Problem: which of 13 crystals of three elements has a maximum zone-centre phonon frequency without LO shift of 239.54 cm⁻¹, within 20.00 cm⁻¹? The maximum zone-centre phonon frequency without LO shift is calculated for one candidate at a time with PET-MAD-S 1.6 in UPET.

The volume per atom of each candidate is known from earlier calculations and is listed in the table below.

```
candidate          volume per atom (Å³)
TaNb3C4 (Pm-3m)                    11.3
In3Au2Pd (R3m)                     22.2
Ta2CS (P6_3/mmc)                   13.7
Zn4WO7 (F-43m)                     12.9
Ta4CN (P312)                       13.6
ZrSnS4 (P-4m2)                     22.0
Ge7SnPb4 (P3m1)                    30.1
TiAl2Cu (P4/mmm)                   14.4
Al2GaAs3 (I-4m2)                   22.9
Ti4NbN5 (R-3m)                      9.8
Ta3NbC4 (R-3m)                     11.2
Ca2Sn3Pb3 (P-4m2)                  28.3
Hg3SeS2 (I-4m2)                    27.3
```

To guide the choice, we use a trend from earlier results for crystals of three elements: those with a larger volume per atom mostly have a lower maximum zone-centre phonon frequency without LO shift. The first candidate is Zn4WO7, whose maximum zone-centre phonon frequency without LO shift comes out as 799.03 cm⁻¹. To bring the value down, Ge7SnPb4 is calculated (volume per atom 30.1 Å³, larger): 256.00 cm⁻¹. With this crystal the search ends after two runs.